Among 12 films that contain platinum, I am looking for one with a maximum atomic spin moment of 0.863 μB, within 0.050 μB. I calculate the maximum atomic spin moment one candidate at a time with PBEsol in Quantum ESPRESSO. Here are the known values of the density of states near the Fermi level for the candidates, taken from earlier calculations.

```
candidate,crystal structure,film,DOS within 0.2 eV of the Fermi level (states/eV per atom)
Co2CuPt(110),Pmmm,8.4 Å,1.1
Ni2Pt(110),I4/mmm,3.7 Å,1.7
CoNi2CuPt(001),–,"12 Å, Pt at the surface",1.3
AlCo2Pt(110),Pmmm,6.4 Å,1.3
CoPt(110),P4/mmm,7.5 Å,1.4
CoPd3Pt2(101),–,"14 Å, Co at the surface",1.5
Ni5Pt(100),C2/m,12.2 Å,1.7
AlCoPt(100),I4mm,6.9 Å,0.8
FeNiPt2(110),–,"8 Å, Ni at the surface",0.8
NiPdPt(0001),–,"13 Å, Pd at the surface",1.6
Co3PdPt2(110),–,"11 Å, Pd at the surface",1.3
VPt3(100),I4/mmm,5.8 Å,1.1
```

I used a trend from earlier results for films that contain platinum. Those with a higher density of states near the Fermi level mostly have a smaller maximum atomic spin moment.

The first calculation, for NiPdPt(0001), gives 0.973 μB. Above target, so the next candidate is Ni2Pt(110), with a higher density of states near the Fermi level of 1.7 states/eV per atom. It gives 0.853 μB. This crystal meets the target of 0.863 μB, and I stopped the search here.